For GeSiC2 (P-6m2), the biaxial strain in the (0001) plane is varied until the calculated volume per atom equals 14.760 Å³ within 0.030 Å³. All runs use LDA in GPAW 26.7.0. Calculations are available only at the settings -0.75, 0, +0.75 and +1.5 %.

A first calculation at 0 % gives a value of 14.408 Å³.

It is established that stretching a crystal usually gives it more volume. Since the value so far is too low, the search moved to +0.75 %, where the calculation gave 14.580 Å³.

A straight line through the last two runs reaches the target at about +1.53 %. The nearest available setting is +1.5 %, which gives 14.748 Å³.

Since this value is within the tolerance of the target value, no further runs are needed.